Here we search 14 crystals that contain aluminium for an elastic constant C11 of 79 GPa, allowing 10 GPa. The calculations use PBE in the unnamed code and treat one candidate at a time.

Earlier calculations provide the formation energy of every candidate, which we collect here.

<table>
<tr><th>candidate</th><th>structure</th><th>formation energy (eV/atom)</th></tr>
<tr><td>Al4CuIr</td><td>R-3m</td><td>-0.4543</td></tr>
<tr><td>Al2CS</td><td>R3m</td><td>-0.4797</td></tr>
<tr><td>TiAlCu2</td><td>P4mm</td><td>-0.2005</td></tr>
<tr><td>LaSc2AlO6</td><td>R3</td><td>-3.2525</td></tr>
<tr><td>Al4P3N</td><td>R3m</td><td>-0.5766</td></tr>
<tr><td>ZnAl2Se4</td><td>I-4</td><td>-0.8352</td></tr>
<tr><td>Al2InSbP2</td><td>P3m1</td><td>-0.3212</td></tr>
<tr><td>VCr2AlO6</td><td>R3</td><td>-2.2354</td></tr>
<tr><td>TaNbAl2Pb4O12</td><td>I4/mmm</td><td>-2.1444</td></tr>
<tr><td>V2Al</td><td>P4_2/mnm</td><td>-0.1866</td></tr>
<tr><td>Mg6Zn2AlN</td><td>P4/mmm</td><td>0.1992</td></tr>
<tr><td>InAlSb2</td><td>P-4m2</td><td>-0.1361</td></tr>
<tr><td>AlGaBAs3</td><td>P3m1</td><td>-0.0927</td></tr>
<tr><td>TaAlRu2</td><td>P4/mmm</td><td>-0.6626</td></tr>
</table>

Earlier results for crystals that contain aluminium show that those with a higher formation energy mostly have a lower elastic constant C11. We use this to guide the choice of candidates.

For V2Al, the first crystal we calculate, the elastic constant C11 is 268 GPa. This is too high, so we turn to a crystal with a higher formation energy: Mg6Zn2AlN, whose formation energy is 0.1992 eV/atom. It gives 80 GPa. This is close enough to the target, so we have found the crystal in question.